The task is to identify which of 8 crystals that contain copper has a minimum direct gap within 0.1 eV of 2.1 eV, calculating the minimum direct gap with PBE0 in VASP 6.6.1 for one candidate at a time. Crystal structures were taken from earlier r2SCAN relaxations. Already available is the mean atomic mass of every candidate, as shown below.

```
candidate   structure  mean atomic mass (u)
Cu2PbS2        I4/mmm                  79.7
CaCu2S2        I4/mmm                  46.3
SrCu2S2        I4/mmm                  55.8
CdCu2SiSe4      I-42m                  72.9
CdCu2SnSe4      I-42m                  84.3
BaCu2S2        I4/mmm                  65.7
CuBiO2           Immm                  76.1
AlCuSe2           R3m                  62.1
```

Earlier results show a trend for crystals that contain copper. Those whose mean atomic mass is higher mostly have a smaller minimum direct gap, and this guides the selection.

1. We start with CdCu2SnSe4: 1.2 eV.
2. Below target, so the search moves to CdCu2SiSe4, with a lower mean atomic mass (72.9 u), and obtains 2.2 eV.

The search therefore ends: this is the crystal sought.